The biaxial strain in the (110) plane at which Mn2Co2N (P4/mmm) reaches the wanted mean nearest-neighbour distance

In this part we want to find the biaxial strain in the (110) plane at which the mean nearest-neighbour distance of Mn2Co2N (P4/mmm) reaches 2.007 Å, within 0.002 Å. To answer this we ran calculations with PBEsol in VASP 6.6.1. The calculations could be done at -2, -1, 0, +1 and +2 % only.

At 0 %, the result is 1.991 Å. Our current value is too low. From physics we expect that stretching a crystal usually moves its atoms apart. Following that, we chose +2 %, and it gave 2.006 Å. That lies within the tolerance of the target, so no more runs are needed.